This search runs through 8 films that contain silver one at a time, calculating the ionisation energy with PBE in VASP 6.6.1, until one gives 4.942 eV within 0.050 eV. Before these calculations, all structures had been relaxed with PBEsol.

Known values of the band gap, from previous calculations, for all candidates:

```
candidate        crystal structure                    film  band gap (eV)
CuAgSnSe3(010)                  Cm                   4.1 Å            0.6
Ag2O(111)                        –  11 Å, O at the surface            0.4
AgHF2(11-20)                  R-3m                   3.7 Å            2.5
AgGaS2(110)                  I-42d                   4.0 Å            2.5
AlAgTe2(11-20)                P3m1                   8.8 Å            1.2
LiAgSe(100)                   P2_1                  12.3 Å            1.4
NaAgBrCl(11-20)                R3m                   8.1 Å            2.4
NaAgO(110)            half-Heusler                   5.9 Å            0.4
```

Earlier results for films that contain silver show that those with a larger band gap mostly have a higher ionisation energy. This guides the choice of candidates.

The search starts with AgHF2(11-20), which gives 6.416 eV.

This is too high, so the next candidate has a smaller band gap: CuAgSnSe3(010), with 0.6 eV. It gives 5.070 eV.

The value is too high. The candidate Ag2O(111) has a smaller band gap, 0.4 eV, and its result is 4.969 eV.

The crystal meets the criterion, so no further candidate is needed. Total: three runs.